The aim is to find which of 9 crystals that contain antimony has an effective electron mass of 0.644 mₑ, within 0.020 mₑ. The effective electron mass is calculated for one candidate at a time with revTPSS in VASP 6.6.1. The table below lists the minimum direct gap of each candidate, taken from earlier calculations.

| candidate | structure | minimum direct gap (eV) |
|---|---|---|
| GaAlSb2 | R3m | 0.59 |
| Al2Ga2InSb5 | Cm | 0.62 |
| Tl3SbBr6 | Fm-3m | 1.01 |
| Al3Sb2As | P3m1 | 0.62 |
| Sr2NbSbO6 | I4/m | 0.94 |
| Sr3SbAs | Pm-3m | 0.33 |
| BSbO4 | P6_422 | 2.35 |
| InAlSb2 | P-4m2 | 0.71 |
| Li2TaSbO6 | R-3 | 3.53 |

Earlier results for crystals that contain antimony show that those with a larger minimum direct gap mostly have a larger effective electron mass. This was used to guide the choice.

GaAlSb2 is calculated first. Its effective electron mass is 0.046 mₑ.

The value is below the target, and BSbO4, with a larger minimum direct gap of 2.35 eV, is tried next. It gives 0.406 mₑ.

From the last two results, a linear estimate gives roughly 3.51 eV for the minimum direct gap. The candidate left that comes nearest is Li2TaSbO6 (3.53 eV). It gives 0.643 mₑ.

The search ends here, as this crystal fits the target. In total, three runs were made.